**Electron affinity of MgZnO2 (P3m1) as a function of thickness of a film with (11-20) faces**

Which thickness of a film with (11-20) faces gives MgZnO2 (P3m1) an electron affinity of 3.25 eV, within 0.01 eV? Runs with HSE06@PBE in GPAW settle it. The crystal structures were relaxed beforehand with PBE. The available settings are 4.9, 6.6, 8.2 and 9.9 Å, and no others can be run.

The search starts at 8.2 Å, with a result of 3.42 eV. That is too high, and one run does not show which way to go. A second run at 9.9 Å gives 3.48 eV.

The last step went the wrong way. The next run goes to the other side, at 4.9 Å, and gives 3.25 eV. Close enough to the target. Search finished after three runs.